**Finding the biaxial strain in the (001) plane that gives FeSb (Cmcm) the wanted maximum atomic spin moment**

The question was which biaxial strain in the (001) plane brings the maximum atomic spin moment of FeSb (Cmcm) to 1.344 μB, give or take 0.007 μB. I answered it with PBEsol runs in VASP. The calculations can only be done at -2.4, -1.6, -0.8 and 0 %, so those are the values to pick from.

The starting point was 0 %, which gave 1.440 μB. The value from the first run was too high, and that run already used an extreme setting. So the search can only go one way. -0.8 % comes next and gives 1.394 μB.

From the last two runs, a linear estimate gives roughly -1.67 %. So I ran -1.6 %, the nearest setting. That gave 1.349 μB. This lies within the tolerance of the target. The search took three runs.